Searching over the thickness of a hydrogen-capped film with (111) faces for a wanted minimum direct gap in Sn (diamond)

We look for the thickness of a hydrogen-capped film with (111) faces that brings the minimum direct gap of Sn (diamond) to 0.213 eV (tolerance 0.030 eV), calculating with r2SCAN in GPAW. Only a fixed set of settings can be run here: 3.8, 7.6, 11.3 and 15.1 Å.

Run one is at 11.3 Å and yields 0.326 eV.

The value is above the target. To see which way the setting acts, we try 15.1 Å and get 0.205 eV.

This meets the target, and we stop.